Selecting from sheets that contain bromine by electron affinity

Among 10 sheets that contain bromine, we seek one whose electron affinity is 3.8 eV, to within 0.1 eV. Runs in GPAW with PBEsol+D3(BJ) give the electron affinity candidate by candidate. Structure relaxation precedes these calculations and uses PBE+D3(BJ).

The table lists the band gap of every candidate, taken from earlier calculations.

```
candidate,form,band gap (eV)
Mg2BrCl3,2 layers,5.43
LiBiBr4,single layer,2.44
CaHBr,2 layers,4.06
AlBr3,3 layers,3.71
LiBiBr2Cl2,5 layers,2.50
GaCuBr4,2 layers,0.20
Cd3HgBr3Cl5,single layer,2.71
MgGeBr6,single layer,1.49
MgZnBr4,2 layers,3.39
SbBr3,2 layers,2.30
```

Among sheets that contain bromine, earlier results show that a larger band gap mostly goes with a smaller electron affinity. This guides the choice. The first candidate is AlBr3, with an electron affinity of 2.8 eV. The value is too low. Next comes SbBr3, with a smaller band gap of 2.30 eV, and it gives 4.3 eV. From a straight line through the last two points, the target falls at a band gap of about 2.77 eV. We take Cd3HgBr3Cl5 (2.71 eV), the nearest one left, and get 4.7 eV. Against the rule of thumb, Cd3HgBr3Cl5 lands further from the target. The band gap is clearly not the only factor. Since the value is too high, we choose MgZnBr4, whose band gap is larger at 3.39 eV. Its result is 3.7 eV. This is the crystal sought. The search takes four runs in all.